At which biaxial strain in the (001) plane does the density of MgZnO2 (Cm) come to 4.299 g/cm³, to within 0.010 g/cm³? Calculations with rigid-ion Morse in LAMMPS are used to find out. Calculations are available only at the following settings: -3, -1.5, 0, +1.5 and +3 %.

Run 1 at +3 % gives 4.178 g/cm³. So far the value is too low. It is known that stretching a crystal usually lowers its density. The next setting is therefore 0 %, which gives 4.265 g/cm³. A straight line through the last two runs reaches the target at about -1.2 %. The nearest available setting is -1.5 %, which gives 4.322 g/cm³. Of the available settings, -1.5 % and 0 % are neighbours whose results lie on either side of the target of 4.299 g/cm³, both outside the tolerance. -1.5 % gives the closest value, 4.322 g/cm³. The target would be reached at about -0.9 % on a straight line between the two results.